Among 10 crystals that contain oxygen, the aim is a band gap of 1.249 eV within 0.100 eV. Candidates are calculated one after another with PBE in CP2K. Known values of formation energy, from earlier calculations, are collected in the table below for all candidates.

| candidate | structure | formation energy (eV/atom) |
|---|---|---|
| Sc2TaNbN4O2 | Amm2 | -1.9345 |
| Sc2B2S5O | C2 | -1.3751 |
| Ba3ZrHf2O9 | Cmmm | -3.3782 |
| YNbO4 | I4_1md | -3.0394 |
| Hf2AsBrO2 | P2_1 | -2.1652 |
| Y2O3 | P-3m1 | -3.5167 |
| SrHf2PbO6 | Amm2 | -3.0199 |
| SrTa2PbO6 | Fm-3m | -2.5229 |
| NaTaGeO5 | C2/c | -2.3025 |
| Li3TaO4 | Pmn2_1 | -2.5430 |

Among crystals that contain oxygen, a higher formation energy has mostly gone with a smaller band gap in earlier results, and the search uses this as a guide.

The search begins with NaTaGeO5, which gives 3.331 eV.

With the value above the target, Sc2B2S5O is tried next for its higher formation energy of -1.3751 eV/atom. The result is 1.122 eV.

This is too low, so a crystal with a lower formation energy comes next: Sc2TaNbN4O2, whose formation energy is -1.9345 eV/atom. It gives 1.288 eV.

The target of 1.249 eV is met within the tolerance by this crystal, and no further candidates are needed.